This section determines the strain along [010] under uniaxial stress at which the volume per atom of Si3SnO8 (C2/m) reaches 9.17 Å³, within 0.01 Å³. The question is answered by calculations with rigid-ion Morse in LAMMPS 22 Jul 2025. Calculations can be performed only at the following settings: -3, -2, -1 and 0 %.

A first calculation is carried out at -2 % and returns 9.11 Å³.

It is known that stretching a crystal usually gives it more volume. As the value at this stage is too low, the search proceeds to 0 %, which gives 9.17 Å³. The target is thereby reached within the tolerance, and the search closes after two runs.